The minimum direct gap of CsCl (CsCl type) should reach 4.980 eV within 0.007 eV. The biaxial strain in the (001) plane is varied to find the point. Method: PBE, program: Quantum ESPRESSO. The available settings are 0, +0.5, +1 and +1.5 %. No others can be run.

The first run is at +1.5 %. It gives 4.877 eV. Run one was at an extreme setting. The value was below the target. Only one direction is left to search. +0.5 % was tried next. Result: 4.977 eV. The target was 4.980 eV. This result is within the tolerance. No further runs are needed.